The question was at which biaxial strain in the (001) plane the mean nearest-neighbour distance of Ni3PtSi3Ge (Pm) reached 2.3599 Å, within 0.0004 Å. I answered it with calculations using rVV10 in VASP 6.6.1. Only the settings -0.8, 0, +0.8 and +1.6 % were available for runs, so I could not check anything in between.

My first run was at 0 %. It gave 2.3568 Å. Since stretching a crystal usually moves its atoms apart and the current value was too low, the next run went to +0.8 %. That run gave 2.3596 Å. With that run inside the tolerance, the search was complete after two runs.